### Screening crystals that contain nitrogen for a prescribed band gap

We search 12 crystals that contain nitrogen for a band gap of 0.600 eV, allowing a tolerance of 0.100 eV. Each candidate is treated individually with Quantum ESPRESSO at the LDA level. The crystal structures entering these calculations had been optimized with PBEsol.

The following table gives the known mean atomic mass for all candidates.

```
candidate	mean atomic mass (u)
Si5GeN8 (Pm)	23
Si2GeN4 (P2_1/m)	26
Al2GaInN4 (I-4)	37
Li9PN2 (R-3m)	10
ZrNbN2 (P-6m2)	53
ScGaN2 (P3m1)	36
GaInSbN (P3m1)	80
TaMoCN (P-6m2)	76
AlGaIn2N4 (Pm)	48
Si2GeN4 (Imma)	26
Zr4HfWN6 (Pm)	68
Ba3Sr3Co2N6 (P-6)	63
```

Earlier results for crystals that contain nitrogen show that those with a higher mean atomic mass mostly have a smaller band gap. This tendency guides the choice of candidates. For the first candidate, Si2GeN4 (P2_1/m), the calculation yields 3.662 eV. The result being too high, the search proceeds to TaMoCN, whose mean atomic mass of 76 u is higher. It returns 0.000 eV. A linear estimate from the two most recent results suggests a mean atomic mass of approximately 68 u. The nearest remaining candidate is Zr4HfWN6, with 68 u, which yields 0.000 eV. The value lies below the target. The next candidate, ZrNbN2, has a lower mean atomic mass of 53 u and gives 0.000 eV. With the result too low, AlGaIn2N4 is selected for its lower mean atomic mass (48 u). Its calculated value is 0.537 eV. This identifies the crystal sought, and no further candidates need to be examined.